Which of 11 films with (11-20) faces has a surface energy of 0.72 J/m², to within 0.08 J/m²? To answer this, the surface energy is calculated candidate by candidate with PET-MAD-S 1.6, using UPET. Earlier calculations provide the mean nearest-neighbour distance for every candidate, and these values are collected in the table below.

| candidate | crystal structure | film | mean nearest-neighbour distance (Å) |
|---|---|---|---|
| InBAs2(11-20) | R3m | 5.7 Å | 2.14 |
| Mg3HgTe3S(11-20) | P3m1 | 8.9 Å | 2.63 |
| LiMoO2(11-20) | R-3m | 5.5 Å | 1.97 |
| In5As3P2(11-20) | R3m | 6.5 Å | 2.57 |
| ZnCdTe2(11-20) | R3m | 8.8 Å | 2.66 |
| YB2(11-20) | P6/mmm | 8.2 Å | 2.06 |
| CaCdAsCl(11-20) | P-6m2 | 7.0 Å | 2.63 |
| AlGa2In2As5(11-20) | R3m | 6.3 Å | 2.50 |
| AlGaInSb3(11-20) | P3m1 | 6.6 Å | 2.68 |
| TaN(11-20) | WC type | 4.4 Å | 2.11 |
| NbSiC2(11-20) | P6_3mc | 6.4 Å | 1.87 |

Since earlier results for films with (11-20) faces show a lower surface energy mostly accompanying a larger mean nearest-neighbour distance, this relation serves as a guide in the search.

For AlGaInSb3(11-20), with which the search opens, the result is 0.56 J/m². Because the last result is too low, we move to CaCdAsCl(11-20), whose mean nearest-neighbour distance of 2.63 Å is smaller. The calculation yields 0.29 J/m². For CaCdAsCl(11-20) the result departs from the target instead of approaching it, so the mean nearest-neighbour distance cannot be all that matters. The search goes on from here. To raise the value toward the target, a crystal with a smaller mean nearest-neighbour distance is chosen next: AlGa2In2As5(11-20), at 2.50 Å, which gives 0.67 J/m². This lies within the tolerance around the target of 0.72 J/m², so this crystal is the one sought, found after three runs.